### Adjustment of strain along [001] under uniaxial stress to a target mean nearest-neighbour distance in TiO2 (P4_2/mnm)

We determine the strain along [001] under uniaxial stress for which the mean nearest-neighbour distance of TiO2 (P4_2/mnm) comes to 1.9497 Å, within 0.0010 Å, by a sequence of calculations with rSCAN in GPAW 26.7.0. At settings other than -1, 0, +1 and +2 %, no runs could be done.

At −1 %, the first calculation yields 1.9416 Å. The current result is too low, and stretching a crystal usually moves its atoms apart. This fixes the side on which the next setting is chosen. At +1 % the calculation gives 1.9572 Å. By a linear estimate based on the last two runs, the target lies at about 0.0 %. The next run is therefore at 0 %, with the result 1.9495 Å. The deviation from the target is now within the tolerance, and the search is concluded.

The runs described above are listed below in the order in which they were carried out.

| strain (%) | mean nearest-neighbour distance (Å) |
|---|---|
| −1 | 1.9416 |
| 1 | 1.9572 |
| 0 | 1.9495 |